Among 13 crystals that contain hafnium, we want one with a formation energy of -0.7052 eV/atom, give or take 0.0900 eV/atom. The calculations use PBE in CP2K 2026.2 and treat one candidate per run.

For each candidate, the mean nearest-neighbour distance is already available from earlier calculations. The values are as follows.

```
candidate,structure,mean nearest-neighbour distance (Å)
HfGe2SnO8,P2/m,1.96
HfGe2SnO8,C222,1.96
ZrHf2N2,P2/m,2.27
Hf2Si3Ge5,R3m,2.49
HfNb3Se8,Cmmm,2.56
Hf2NbNiSi4,Pm,2.47
HfSnPb2O6,Amm2,2.15
HfSiO4,I4_1/amd,1.72
HfSiGe2O8,C2,1.72
HfZnCu2Se4,I-42m,2.47
HfSi2Ge2C,Imm2,2.19
HfTa2C3,C2/m,2.24
Hf3Ru3BiAsP,P-6,2.58
```

For crystals that contain hafnium, earlier results suggest that the formation energy is mostly higher when the mean nearest-neighbour distance is larger. The choice of candidates follows this trend.

We start with Hf3Ru3BiAsP, which gives -0.6102 eV/atom. The target lies below this result, so the search continues with HfNb3Se8, which has a smaller mean nearest-neighbour distance of 2.56 Å. It yields -0.7751 eV/atom. This crystal therefore meets the target of -0.7052 eV/atom, and the search is complete after two runs.